The search covers 12 crystals that contain yttrium. The goal is a formation energy within 0.10 eV/atom of -0.48 eV/atom, computed with LDA in GPAW 26.7.0 for one candidate after another.

The table lists the volume per atom of each candidate, taken from earlier calculations.

| candidate | structure | volume per atom (Å³) |
|---|---|---|
| YAl3 | Cu3Au type | 18.3 |
| NaYF4 | R-3m | 12.8 |
| LaYH6O6 | P-6 | 8.8 |
| YMo6S8 | R-3 | 17.0 |
| YMgGa | P-62m | 21.2 |
| YScGa10Pt2 | Pmmm | 17.1 |
| YPt3 | Cu3Au type | 16.4 |
| YInAg3Au | R3m | 18.8 |
| KYNb2O6 | I-42m | 11.9 |
| LaYN2 | P4/mmm | 15.9 |
| YSc2InN4 | P4mm | 12.0 |
| LaYGa2O6 | I-42m | 11.1 |

Earlier calculations on crystals that contain yttrium show volumes per atom and formation energies rising mostly together: a larger volume per atom tends to come with a higher formation energy. The search relies on this.

1. LaYN2 is calculated first and gives -1.71 eV/atom.
2. The result lies below the target. A crystal with a larger volume per atom comes next, YInAg3Au (18.8 Å³), and gives -0.37 eV/atom.
3. By a linear estimate, the target corresponds to a volume per atom of about 18.6 Å³. The next candidate is YAl3, nearest at 18.3 Å³, which gives -0.47 eV/atom.

This crystal is the match, and the search concludes.